Matching a target minimum direct gap within crystals that contain fluorine

We search 13 crystals that contain fluorine for one with a minimum direct gap of 5.22 eV, within 0.20 eV, and calculate the minimum direct gap with PBE in Quantum ESPRESSO for one candidate at a time. Earlier calculations provide the formation energy of each candidate, listed below.

```
candidate            formation energy (eV/atom)
BiF3 (Fm-3m)                             -2.198
MgPb2F6 (P-3m1)                          -2.686
YHF2 (P4/mmm)                            -2.854
SrF2 (fluorite)                          -3.940
YAgF4 (R-3m)                             -3.043
LiAgF2 (I-42d)                           -1.926
HgHF (half-Heusler)                      -0.244
SrMgF4 (P4/mmm)                          -3.594
Rb2NiF6 (Fm-3m)                          -2.232
CsKF2 (R-3m)                             -2.661
Sr3CdF8 (Pm-3m)                          -3.482
SrPb2F6 (I4/mmm)                         -2.749
Tl3BiF6 (Fm-3m)                          -1.996
```

Among crystals that contain fluorine, a higher formation energy mostly goes with a smaller minimum direct gap, according to earlier results. The search uses this to pick candidates. For SrMgF4, the first candidate, we get 5.89 eV. The result is too high, so we move to a crystal with a higher formation energy: YAgF4, with -3.043 eV/atom. It gives 2.45 eV. By linear estimate from the last two results, the target lies near a formation energy of -3.487 eV/atom. The closest remaining candidate, Sr3CdF8 at -3.482 eV/atom, gives 4.86 eV. After three runs, the search stops here. The results point to a formation energy between -3.594 eV/atom and -3.482 eV/atom for the wanted crystal, yet no untried candidate lies in that interval. The nearest value comes from Sr3CdF8, with 4.86 eV.